The target is a maximum gap near the Fermi level of 3.053 eV for GeS2 (I-42d), with a tolerance of 0.030 eV. We vary the share of S replaced by Te and compute each setting with HSE06 in the unnamed code. The setup permits runs at 0, 3.12, 5 and 12.5 %. No intermediate or further settings enter the calculation.

The first run, at 5 %, gives 2.973 eV. The result falls short of the target. We test 3.12 % to learn which way the value moves and get 3.049 eV. The value falls within the tolerance. We stop the search.